Which of 14 crystals that contain aluminium has a formation energy of -0.47 eV/atom, within 0.06 eV/atom, is determined by calculating the formation energy for one candidate at a time with LDA in GPAW.

The table below lists the mean nearest-neighbour distance of each candidate, taken from earlier calculations.

```json
[
  {"candidate": "Li2AlAg (Heusler)", "mean nearest-neighbour distance (Å)": 2.64},
  {"candidate": "InAlSb2 (R3m)", "mean nearest-neighbour distance (Å)": 2.67},
  {"candidate": "Al7Ru (Cmmm)", "mean nearest-neighbour distance (Å)": 2.71},
  {"candidate": "Al5In2 (C2/m)", "mean nearest-neighbour distance (Å)": 2.78},
  {"candidate": "Al3CoNi2 (P-3m1)", "mean nearest-neighbour distance (Å)": 2.43},
  {"candidate": "Al8Ni6CuPt (Pmmm)", "mean nearest-neighbour distance (Å)": 2.47},
  {"candidate": "Al4CuPt (I422)", "mean nearest-neighbour distance (Å)": 2.54},
  {"candidate": "NbAlO4 (Cmmm)", "mean nearest-neighbour distance (Å)": 1.92},
  {"candidate": "Al5GaN6 (P3m1)", "mean nearest-neighbour distance (Å)": 1.89},
  {"candidate": "Al5BSb6 (P3m1)", "mean nearest-neighbour distance (Å)": 2.54},
  {"candidate": "AlGa5PN5 (P3m1)", "mean nearest-neighbour distance (Å)": 1.97},
  {"candidate": "AlSe (I4/mmm)", "mean nearest-neighbour distance (Å)": 2.47},
  {"candidate": "AlGa2InSb2As2 (Cm)", "mean nearest-neighbour distance (Å)": 2.51},
  {"candidate": "InAlSb2 (Ima2)", "mean nearest-neighbour distance (Å)": 2.67}
]
```

The choice is guided by earlier results for crystals that contain aluminium, in which a larger mean nearest-neighbour distance mostly came with a higher formation energy. Calculation of the first candidate, Li2AlAg, yields -0.18 eV/atom. As the last value lies above the target, Al4CuPt, with a smaller mean nearest-neighbour distance of 2.54 Å, follows. It yields -0.47 eV/atom. The crystal sought is thereby found, and no further candidates are examined.